# Locating a crystal with a specified elastic constant C11 among crystals that contain lead

Target: an elastic constant C11 of 126 GPa, within 8 GPa, among 14 crystals that contain lead. Candidates are calculated sequentially with MACE-MPA-0+D3(BJ) in MACE 0.3.16. For reference, the table below lists the formation energy of every candidate, taken from earlier calculations.

| candidate | structure | formation energy (eV/atom) |
|---|---|---|
| Ca2ZrPbO6 | P4/mmm | −2.492 |
| SnPbBi2O6 | R3 | −1.498 |
| Sr2HfPbO6 | P4/m | −2.783 |
| Pb2CO2 | I-4m2 | 0.122 |
| Ba2ZrPbO6 | Fm-3m | −2.712 |
| MgPbO2 | P4mm | −1.810 |
| HfTiPb2O6 | Fm-3m | −2.634 |
| BaSr2Ti4PbO12 | P4/mmm | −3.154 |
| PbZrO3 | cubic perovskite | −2.592 |
| Ba2TiPbO6 | Fm-3m | −2.617 |
| TiSnPb2O6 | Fm-3m | −2.058 |
| Sr2ZrPbO6 | P4/mmm | −2.646 |
| HfTiPb2O6 | P4/mmm | −2.623 |
| Cd2PbI6 | R3m | −0.916 |

Earlier results for crystals that contain lead show that those with a higher formation energy mostly have a lower elastic constant C11, and this guides the choice of the next candidate. The calculation for Ca2ZrPbO6, the first candidate, yields an elastic constant C11 of 232 GPa. As the value exceeds the target, a crystal with a higher formation energy is chosen next. This is MgPbO2, at −1.810 eV/atom, and the result is 125 GPa. The result for MgPbO2, 125 GPa, lies close enough to 126 GPa, and the search ends after two runs.